The question is at which biaxial strain in the (001) plane the band gap of Al2SbAs (P-4m2) reaches 1.840 eV, within 0.020 eV. I answered it with calculations using PBEsol0 in VASP 6.6.1. All calculations start from structures already relaxed with PBEsol. Runs were only possible at 0, +1, +2 and +3 %, so the answer is limited to those points.

A first run at +3 % yields 1.771 eV.

With the first run at the end of the range already too low, the search could only move one way. Running +2 % gave 1.877 eV.

The search ends without a match. Results for +2 % and +3 % bracket 1.840 eV, yet both miss the tolerance. Of the two, +2 % is closer (1.877 eV). A linear estimate puts the target at about +2.3 %.